The aim is the pressure at which La2SO2 (P-3m1) has a mean nearest-neighbour distance of 2.478 Å, within 0.003 Å. Runs with PET-OMat-S+D3(BJ) in UPET 0.3.1 are used to find it. The available settings are limited to 0, 2, 4, 6 and 8 GPa.

At 0 GPa, the first result is 2.533 Å. So far the value was too high. The next setting, 2 GPa, lies on the side indicated by the fact that pressure usually brings the atoms closer together. Its result was 2.518 Å. A straight line through the last two runs reaches the target at about 7.3 GPa. The nearest available setting, 8 GPa, gives 2.479 Å. This meets the target of 2.478 Å within the tolerance, and the search stops after three runs.